An estimated Vickers hardness of 5.4 GPa, with a tolerance of 0.1 GPa, is to be found among 10 crystals of four elements. Each candidate is calculated separately with PBEsol in VASP 6.6.1. Values of formation energy known from earlier calculations are listed below for each candidate:

```
candidate   structure  formation energy (eV/atom)
Al3GaSb3As        R3m                     -0.1597
In3SbAsP         Imm2                     -0.1242
Al2InP2N        I-4m2                     -0.4767
Al2GaAs2P        P3m1                     -0.4327
Al2Ga2InP5      I-4m2                     -0.4154
AlIn2SbAs2         Cm                     -0.1918
AlGa3SbAs3       P3m1                     -0.2273
In4SbAsP2       P-42m                     -0.1329
Al3SbAsP       C222_1                     -0.3309
Al2GaBN4          I-4                     -1.0915
```

The choice was guided by a trend seen in earlier results for crystals of four elements: a higher formation energy mostly comes with a lower estimated Vickers hardness. Starting with AlGa3SbAs3, a value of 5.0 GPa is found. As the result is below the target, Al3SbAsP was chosen next for its lower formation energy (-0.3309 eV/atom). This gives 5.5 GPa. The search therefore stops here, since this is the crystal that was sought.